Finding the share of Ca replaced by Ba that gives CaClF (P4/nmm) a chosen mean nearest-neighbour distance

For CaClF (P4/nmm) I look for the share of Ca replaced by Ba at which the mean nearest-neighbour distance comes to 2.8697 Å, within 0.0100 Å, using PBE calculations in GPAW 26.7.0. Runs are possible at 0, 25, 50, 75 and 100 %, and at no other settings.

To start, I take 50 % and get 2.6654 Å. Too low, then. I do not yet know which way to move, so I try 100 %, which gives 2.8709 Å. That meets the target 2.8697 Å within the tolerance, and I stop. Interpolated between the runs, the setting for exactly 2.8697 Å comes to about 99.7 %.